Which of 9 crystals that contain cadmium has a maximum zone-centre phonon frequency without LO shift of 421 cm⁻¹, within 20 cm⁻¹? The maximum zone-centre phonon frequency without LO shift is calculated with SevenNet-0 in SevenNet, one candidate at a time.

Known values of the mean atomic mass for the candidates are listed here.

```
candidate	mean atomic mass (u)
TaCd3 (Cu3Au type)	129.55
Cd2PbTe2Se (Cm)	127.70
Zn3CdO4 (Imm2)	46.57
MgCdPt4 (P-6)	152.84
Mg2ZnCd2Te5 (R3m)	97.68
Mg3CdO4 (Cm)	31.17
MgZn5Cd2S8 (P3m1)	52.03
Mg4ZnCdO6 (P-3m1)	30.92
ZnCdSnO4 (Imma)	51.50
```

Among crystals that contain cadmium, a higher mean atomic mass mostly goes with a lower maximum zone-centre phonon frequency without LO shift, as earlier results show. The search uses this to pick candidates.

The calculation for ZnCdSnO4, the first candidate, gives 564 cm⁻¹. Above the target: the next choice is Mg2ZnCd2Te5, with a higher mean atomic mass of 97.68 u, giving 253 cm⁻¹. The value falls short of the target. A crystal with a lower mean atomic mass is next, MgZn5Cd2S8 with 52.03 u, and it gives 333 cm⁻¹. Outcome of the search: no crystal found. The guiding rule, applied to the data collected, narrows the mean atomic mass of the wanted crystal to the range from 51.50 u to 52.03 u. No candidate left untried has a mean atomic mass inside it. Closest so far: MgZn5Cd2S8, at 333 cm⁻¹.